### Finding a target minimum direct gap among crystals of space group C2/c

In this exercise I search 14 crystals of space group C2/c for a minimum direct gap of 3.395 eV, within 0.200 eV, calculating one candidate at a time with PBEsol in VASP 6.6.1.

Below is the mean atomic mass of all candidates, known before the search.

| candidate | mean atomic mass (u) |
|---|---|
| PdSeO4 | 42 |
| TaBiO4 | 76 |
| ZnSi2SnO6 | 34 |
| Mg2Te3O8 | 43 |
| CeHfO4 | 64 |
| KSbO2 | 48 |
| Sr2TeO5 | 48 |
| NaSbO2 | 44 |
| K2Sn2Se5 | 79 |
| In2O3 | 56 |
| TaPO5 | 42 |
| Al2Si2O7 | 20 |
| NaScSi2O6 | 22 |
| LiSbO2 | 40 |

Among crystals of space group C2/c, earlier results show that a higher mean atomic mass mostly comes with a smaller minimum direct gap. So I use the mean atomic mass to decide which candidate to try.

My first calculation is for KSbO2, which gives 1.821 eV. This is too low, so I take a crystal with a lower mean atomic mass next: ZnSi2SnO6, whose mean atomic mass is 34 u. It gives 3.263 eV. This is the crystal I was after, which ends the search.